Using PET-OMAD-S in UPET, we seek the strain along [001] under uniaxial stress for which the uniaxial stress of TiO2 (I4_1/amd) comes to -2.2 GPa, allowing a tolerance of 0.2 GPa. Because the runs could be performed only at -2, -1, +1 and +2 %, the search for the wanted value is restricted to these settings.

The search opens with a run at -1 %, which gives -1.1 GPa.

The value so far was too high. Because more stretching needs more tensile stress, the next run used -2 %, which gave -2.3 GPa. This lies within the tolerance, so the search ends here.